## Finding the biaxial strain in the (0001) plane that gives AlBiO3 (R3m) a chosen volume per atom

The aim is to find the biaxial strain in the (0001) plane at which AlBiO3 (R3m) has a volume per atom of 11.50 Å³, within 0.04 Å³. The runs were made with r2SCAN in VASP 6.6.1. For this question the available settings are -1.5, 0, +1.5 and +3 %. No other values can be computed.

A first run is made at 0 %. It gives 11.18 Å³. Here the value is too low, and stretching a crystal usually gives it more volume. This points to +3 % as the next setting, which yields 11.79 Å³. Following a straight line through the last two runs, the target lies near +1.6 %. The next run uses +1.5 %, the nearest setting, and gives 11.48 Å³. This meets the target of 11.50 Å³ within the tolerance, and no further runs are needed.